The biaxial strain in the (0001) plane is sought at which Rb2PdC2 (P-3m1) has a density of 3.771 g/cm³, within 0.010 g/cm³, using calculations with PBE in Quantum ESPRESSO. Calculations are available only at -1.5, -0.75, 0, +0.75 and +1.5 %.

The search starts at 0 %, which gives 3.666 g/cm³. Since stretching a crystal usually lowers its density and the present value is too low, -0.75 % is the natural next setting. It yields 3.719 g/cm³. A linear estimate from the last two runs puts the target near -1.49 %. The closest setting available is -1.5 %, which gives 3.773 g/cm³. This falls within the tolerance, which concludes the search.

The table below summarizes every run, arranged in the sequence in which it was performed.

```
strain (%)	density (g/cm³)
0	3.666
-0.75	3.719
-1.5	3.773
```